In this exercise I search 8 crystals of space group C2 for an effective electron mass of 1.3 mₑ, within 0.1 mₑ, calculating one candidate at a time with GLLB-SC in GPAW 26.7.0. Before these calculations, I relaxed the crystal structures with a different method, r2SCAN.

From earlier calculations I already know the minimum direct gap of every candidate:

```
candidate   minimum direct gap (eV)
Ge3Sn3N8                       1.75
Zr3Ge3N8                       3.41
Hf3Si3N8                       3.68
B3AsO6                         7.58
Zr3Si3N8                       3.36
SiGe3O8                        6.90
HfSnTe2Se2                     1.13
Hf3Ge3N8                       3.53
```

Among crystals of space group C2, earlier results show that a larger minimum direct gap mostly comes with a larger effective electron mass. So I use the minimum direct gap to decide which candidate to try.

I begin the search with SiGe3O8 and obtain 0.6 mₑ.

Since the value is too low, I move to B3AsO6, whose minimum direct gap is larger at 7.58 eV. The result is 1.3 mₑ.

So this crystal is the one I wanted, and I stop here.